Among 12 crystals of space group P3m1, one with a band gap of 3.30 eV, within 0.10 eV, was sought. Candidates were calculated one after another with GLLB-SC, using GPAW. The geometries used here came from an earlier relaxation with r2SCAN.

For all candidates, the mean atomic mass was known beforehand:

```
candidate   mean atomic mass (u)
Zn3HgSeS3                     71
CdPbS2                        96
ZnTe                          96
Zn3HgS4                       66
Zn3Cd3TeS5                    68
Pb2SbBr                      154
HfSi2GeO8                     36
MgPbS2                        74
Mg5HgS6                       43
Cd4HgSe5                     105
MgCdHgS3                      72
Mg2Zn2SeS3                    44
```

Among crystals of space group P3m1, a higher mean atomic mass had mostly gone with a smaller band gap in earlier results. The choice was guided by this. For the first candidate, MgCdHgS3, the result was 1.82 eV. Too low. The search moved to a lower mean atomic mass and chose Mg2Zn2SeS3, at 44 u, which gave 3.24 eV. This was the crystal sought, and the search ended after two runs.